Finding the biaxial strain in the (0001) plane at which the volume per atom of CdS (wurtzite) is 25.91 Å³, within 0.03 Å³, took several PBE calculations in GPAW 26.7.0, which I describe below. Runs are possible only at -0.8, 0, +0.8 and +1.6 %, so that is the set of settings to choose from.

At −0.8 %, the first calculation came out at 25.66 Å³. The value so far was too low, and since stretching a crystal usually gives it more volume, the next setting had to lie on the side that corrects this. I chose +0.8 %, which gave 26.13 Å³.

On a straight line through the previous two points the target falls at about +0.05 %. Taking the nearest setting, 0 %, gave 25.89 Å³. Since this lies within the tolerance, the search was complete after three runs.